## Finding the strain along [1-100] under uniaxial stress at which SiO2 (P6_222) reaches a target volume per atom

To find the strain along [1-100] under uniaxial stress that brings the volume per atom of SiO2 (P6_222) to 13.978 Å³ (tolerance 0.008 Å³), we ran a series of BKS calculations in LAMMPS. Within this study, runs can be made at 0, +1.5, +3 and +4.5 % and at no other setting.

Our initial setting of 0 % gives 13.813 Å³. At this stage the result was too low. It is known that stretching a crystal usually gives it more volume, so +3 % was chosen next, giving 13.926 Å³.

From a straight line through the two most recent points, the target lies at roughly +4.4 %. At +4.5 %, the closest setting available, we obtain 13.975 Å³. The result agrees with the target of 13.978 Å³ within the tolerance, so the search stopped here.